The target was a density of 2.547 g/cm³, within 0.030 g/cm³, for SiO2 (I-42d), to be reached by choosing the pressure. The calculations were done with PBEsol in Quantum ESPRESSO 7.5. The settings open to the runs were limited to 0, 2, 4 and 8 GPa.

At 8 GPa, the first result was 2.853 g/cm³.

At this point the result was too high. It is known that pressure raises the density, so the search moved to 4 GPa. This gave 2.559 g/cm³.

This met the target within the tolerance. In all, two runs were made.